We search 12 crystals of space group Pm for a shear modulus of 24.06 GPa, within 1.00 GPa. Each candidate is calculated in turn with SevenNet-0+D3(BJ) in SevenNet.

The following table lists the mean nearest-neighbour distance of the candidates. All values come from earlier calculations.

| candidate | mean nearest-neighbour distance (Å) |
|---|---|
| AlGa3B2P6 | 2.13 |
| W4Te3S5 | 2.49 |
| Sb4SeS3I4 | 2.75 |
| Zr3HfSe6S2 | 2.62 |
| InSb3Te5Se | 2.96 |
| Ga2BiSbTe6 | 2.75 |
| Al4SnPbO8 | 1.84 |
| Ga3InSe2S2 | 2.40 |
| Mg3Zn4CdO8 | 1.99 |
| Bi4S4ICl3 | 2.75 |
| Bi2Sb2TeSe2S3 | 2.77 |
| CdHg5Se3S3 | 2.59 |

Among crystals of space group Pm, earlier results link a larger mean nearest-neighbour distance to a lower shear modulus in most cases. This guides the search. The search begins with Bi4S4ICl3, which gives a shear modulus of 8.27 GPa. This is too low. So a crystal with a smaller mean nearest-neighbour distance is next: Ga3InSe2S2, with a mean nearest-neighbour distance of 2.40 Å. It gives 13.43 GPa. Since the result is too low, AlGa3B2P6 comes next. Its mean nearest-neighbour distance of 2.13 Å is smaller. The calculation gives 34.24 GPa. The search aimed at 24.06 GPa. From the results and the guiding rule, the mean nearest-neighbour distance of the wanted crystal should fall between 2.13 Å and 2.40 Å. No untried candidate lies there. The value for AlGa3B2P6, 34.24 GPa, came closest. The search therefore ended without a result.